A screen of point defects in crystals that contain germanium for a chosen change in volume per atom

Which of 11 point defects in crystals that contain germanium has a change in volume per atom of -1.3 %, within 0.1 %? We calculate the change in volume per atom one candidate at a time with PBEsol in the unnamed plane-wave code. The table below lists the distance to the site's neighbours for each candidate, as known from earlier calculations.

```
candidate   crystal structure                      defect  mean distance to neighbours (Å)
WMoSi2Ge2                Amm2  Mn-doped, cell of 36 atoms                           2.6155
Si3Ge3SnC                Pmm2                    8.33% Al                           2.1623
Si2Ge3C                  P3m1  Ga-doped, cell of 54 atoms                           2.3272
CoPtSiGe               Pmc2_1  Fe-doped, cell of 32 atoms                           2.5420
Si4Ge5Sn                  R3m  Al-doped, cell of 40 atoms                           2.4429
Ge2Sn3                     Cm                      25% Si                           2.9000
Zr3SiGe2N8               Imm2  In-doped, cell of 28 atoms                           2.2448
Si5Ge6Pb                 P3m1   P-doped, cell of 36 atoms                           2.5212
SiGe2Sn                  P3m1  Ga-doped, cell of 32 atoms                           2.4497
Ca3GeO                  Pm-3m  As-doped, cell of 40 atoms                           3.3256
NiPdGe2                P2_1/m                      25% Ga                           2.5755
```

Guiding the search is a trend seen earlier in point defects in crystals that contain germanium, whose members with a larger distance to the site's neighbours mostly show a smaller change in volume per atom.

First up is Mn-doped WMoSi2Ge2: -0.9 %. Too high. Moving to a larger distance to the site's neighbours, we try Ge2Sn3 with 25% Si (2.9000 Å) and get -1.3 %. With this result, the crystal that was looked for is found after two runs.